The strain along [0001] under uniaxial stress at which the volume per atom of GeSnC2 (R3m) reaches 15.124 Å³, within 0.010 Å³, was determined by calculations with PBE in VASP 6.6.1. Calculations are restricted to the settings 0, +0.8, +1.6 and +2.4 %, and no others can be run.

The search was started at 0 %, where 14.840 Å³ was obtained. So far the value is too low. The next setting, +1.6 %, was picked on the side indicated by the fact that stretching a crystal usually gives it more volume, and it gave 15.033 Å³. By a linear estimate through the last two runs, about +2.35 % would be needed. At +2.4 %, the nearest setting available, 15.130 Å³ was obtained. With this result the target of 15.124 Å³ is reached within the tolerance, and the search was ended after three runs.